Target: a minimum optical phonon frequency of 179.8 cm⁻¹, within 6.0 cm⁻¹, among 8 crystals of space group P3m1. Candidates are calculated sequentially with PBEsol in Quantum ESPRESSO. Earlier calculations give the following values of mean nearest-neighbour distance for the candidates.

| candidate | mean nearest-neighbour distance (Å) |
|---|---|
| ZnBeTe2 | 2.49 |
| LaYO3 | 2.31 |
| Cd6Te3Se2S | 2.67 |
| SrAlSiH | 2.11 |
| CaZnCdSe3 | 2.56 |
| GaAlAs2 | 2.45 |
| Al5GaN6 | 1.90 |
| InBN2 | 1.70 |

In earlier results for crystals of space group P3m1, crystals whose mean nearest-neighbour distance is larger mostly have a minimum optical phonon frequency that is lower. This trend steers the search.

The calculation for SrAlSiH, the first candidate, yields a minimum optical phonon frequency of 159.5 cm⁻¹.

The result lies below the target. We therefore move to a smaller mean nearest-neighbour distance and try Al5GaN6 (1.90 Å), which gives 101.7 cm⁻¹.

Unexpectedly, Al5GaN6 moves the result away from the target, indicating that more than the mean nearest-neighbour distance is at work. Further candidates are therefore calculated. Since the value is too low, InBN2 is tried next because of its smaller mean nearest-neighbour distance of 1.70 Å. Its result is 179.9 cm⁻¹.

The value is close enough to 179.8 cm⁻¹, so this is the crystal required.